Finding a crystal with a chosen bulk modulus among crystals that contain magnesium

The question is which of 12 crystals that contain magnesium has a bulk modulus of 154.3 GPa, within 1.0 GPa. The bulk modulus is calculated with PET-OMat-S+D3(BJ) in UPET, one candidate at a time.

Previous calculations have already provided the mean nearest-neighbour distance of all candidates, as shown here:

| candidate | mean nearest-neighbour distance (Å) |
|---|---|
| Mg5Cd6HgTe6S6 (P31m) | 2.6120 |
| SrMgSe2 (R-3m) | 2.8524 |
| MgZnSi2As4 (I-4) | 2.4004 |
| MgZn4Se4S (R3m) | 2.4257 |
| Mg4Zn4Te5Se3 (Pm) | 2.5759 |
| LiMg6InO8 (P4/mmm) | 2.0732 |
| Mg3Zn3Te5Se (P31m) | 2.6168 |
| Mg2Ge2SbAs3 (C2) | 2.5072 |
| Mg2ZnAl3Sb3Te3 (Cm) | 2.6730 |
| Mg2CdHgSeS3 (Amm2) | 2.4852 |
| Mg3HgSeS3 (P3m1) | 2.4686 |
| MgCd5SeS5 (Cm) | 2.5164 |

For crystals that contain magnesium, previous results suggest that the mean nearest-neighbour distance and the bulk modulus tend to move in opposite directions. So a candidate with a larger mean nearest-neighbour distance is likely to have a lower bulk modulus.

Starting with MgZnSi2As4, the result is 68.8 GPa. The result is below the target, so I moved to a crystal with a smaller mean nearest-neighbour distance, namely LiMg6InO8 (2.0732 Å). That gives 154.4 GPa. So this crystal is the one, found after two runs.